# Finding the pressure that gives Al7CoCu4 (Cmm2) the required mean nearest-neighbour distance

This search finds the pressure that brings the mean nearest-neighbour distance of Al7CoCu4 (Cmm2) to 2.405 Å, with a tolerance of 0.003 Å. All runs were done with r2SCAN in VASP 6.6.1. For this question, the choice is limited to 0, 4, 8 and 16 GPa, since those are the only settings at which runs are possible.

A first calculation at 4 GPa returns 2.384 Å.

At this point the result is too low. It is known that pressure usually brings the atoms closer together. Following that, the next run uses 0 GPa, and the value there is 2.404 Å. This falls inside the tolerance, so no further runs are needed. In total the search took two runs.